This report tracks a search for the biaxial strain in the (10-10) plane that brings the volume per atom of MgZn5O6 (R3) to 11.94 Å³ within 0.03 Å³, using MACE-MPA-0+D3(BJ) in MACE. At present, runs can be done only at -3, -1.5, 0, +1.5 and +3 %.

Run 1 at +3 % gives 12.44 Å³. The value so far is too high. Since stretching a crystal usually gives it more volume, the next run used 0 %, which gave 12.09 Å³. A straight line through the last two runs reaches the target at about -1.3 %. The nearest available setting, -1.5 %, gives 11.94 Å³. The target, 11.94 Å³, is met within tolerance. Search complete.